### Search among crystals that contain cadmium for a target band gap

Among 10 crystals that contain cadmium, one with a band gap of 0.310 eV (tolerance 0.070 eV) is sought. Candidates are calculated one by one using r2SCAN in GPAW 26.7.0.

Earlier calculations give the following values of formation energy for the candidates.

| candidate | formation energy (eV/atom) |
|---|---|
| CdF2 (P3_121) | -2.28 |
| AlTlCdTe4 (I-4) | -0.43 |
| CdHgP4 (F222) | -0.09 |
| Nb2Cd3Sb2P2 (Cmm2) | 0.02 |
| Zn2CdHgTe4 (Cm) | -0.46 |
| CdSnB4 (Pmmm) | 0.59 |
| ZnCdHgTe3 (P3m1) | -0.43 |
| GaInCdTe4 (P222) | -0.48 |
| Cd3SnS4 (Pm-3m) | -0.64 |
| NaAlCd2Te4 (I-42m) | -0.68 |

Guiding rule, from earlier results for crystals that contain cadmium: the formation energy and the band gap mostly move in opposite directions, so a higher formation energy points to a smaller band gap. The search begins with ZnCdHgTe3, for which the result is 0.604 eV. Since the result is above target, CdHgP4 is chosen for its higher formation energy of -0.09 eV/atom. It gives 0.325 eV. This is the crystal that was looked for, and the search ends.